Which of 13 crystals of space group Pa-3 has a mean nearest-neighbour distance of 2.7780 Å, within 0.0400 Å? Candidates are calculated one at a time, using PET-MAD-S 1.6 in UPET.

For every candidate, the mean atomic mass is already known:

```
candidate  mean atomic mass (u)
SrTe2                    114.27
CdS2                      58.84
IrS2                      85.45
PtAs2                    114.97
CdP2                      58.12
CdO2                      48.14
PtN2                      74.36
NbAs2                     80.92
IrTe2                    149.14
PdP2                      56.12
OsSe2                    116.06
SnSe2O6                   41.41
PtTe2                    150.09
```

Earlier results for crystals of space group Pa-3 show a trend. Those with a higher mean atomic mass mostly have a larger mean nearest-neighbour distance. This guides the choice.

1. The first candidate is OsSe2. Its mean nearest-neighbour distance comes out at 2.4916 Å.
2. That is too low. The next candidate has a higher mean atomic mass: IrTe2, at 149.14 u. It gives 2.6915 Å.
3. The result falls short of the target. So the search moves to a higher mean atomic mass, picking PtTe2 (150.09 u). The result is 2.7661 Å.

This crystal fits the requirement. No further candidates are needed.